At which pressure does the volume per atom of HgPb2Se3 (P-3m1) reach 25.38 Å³, within 0.10 Å³? Calculations with MACE-MPA-0 in MACE answer this. We can compute results at 0, 1.5, 3 and 6 GPa, and at no other setting.

First, a run at 0 GPa. It gives 27.99 Å³.

The value so far is too high. It is known that pressure lowers the volume per atom. The next run therefore used 1.5 GPa and gave 27.19 Å³.

A straight line through the last two runs reaches the target at about 4.9 GPa. The nearest available setting is 6 GPa. It gives 25.35 Å³.

This is within the tolerance, and the search ends.